We set out to find which of 14 crystals of space group C222 that contain tin has a mean nearest-neighbour distance of 2.806 Å, within 0.020 Å, calculating the mean nearest-neighbour distance with PET-OMat-S in UPET 0.3.1 for one candidate at a time.

We started from the known mean atomic mass of all candidates, given in the table below.

| candidate | mean atomic mass (u) |
|---|---|
| CuAuSn8 | 121 |
| NiAuSn8 | 121 |
| ZnCoSn8 | 107 |
| CuPdSn8 | 112 |
| ZrHfSn2S8 | 64 |
| PdPtSn8 | 125 |
| Si11Sn | 36 |
| Sn2CO6 | 38 |
| ZnNiSn8 | 107 |
| Sc2GeSnSb2Te8 | 110 |
| CoNiSn8 | 107 |
| NiPdSn8 | 111 |
| AgPdSn8 | 116 |
| Cr2MoSn6 | 101 |

The selection was guided by the trend seen earlier for crystals of space group C222 that contain tin, in which a higher mean atomic mass mostly comes with a larger mean nearest-neighbour distance.

Our starting point was ZnNiSn8, for which the calculation gave 2.757 Å. As that fell short of the target, NiPdSn8 followed, a crystal with a higher mean atomic mass (111 u), and it gave 2.752 Å. With NiPdSn8, the result moved away from the target instead of toward it, a reminder that the mean atomic mass does not decide everything. The search continued. With the value below the target, we moved to AgPdSn8, whose mean atomic mass of 116 u is higher, and found 2.843 Å. That was higher than wanted, so the search continued with CuPdSn8, which has a lower mean atomic mass at 112 u. Its result was 2.809 Å. This is the crystal that was sought, so the search ended here after four runs.